The aim is to find the share of Ti replaced by Zr at which the formation energy of HfTi3O8 (C2/m) reaches −3.3138 eV/atom, to within 0.0100 eV/atom. The formation energy is calculated with SevenNet-l3i5+D3(BJ) in SevenNet 0.13.0. Calculations are available only at the following settings: 0, 33.3, 66.7 and 100 %.

At 100 %, the first run yields −3.3960 eV/atom.

With the first value too low at an end of the available range, all remaining settings lie on one side of it. Next comes 33.3 %, at which the result is −3.2384 eV/atom.

A straight line through the last two runs reaches the target at about 65 %. The nearest available setting is 66.7 %, which gives −3.3083 eV/atom.

This is within the tolerance, and the search ends after three runs.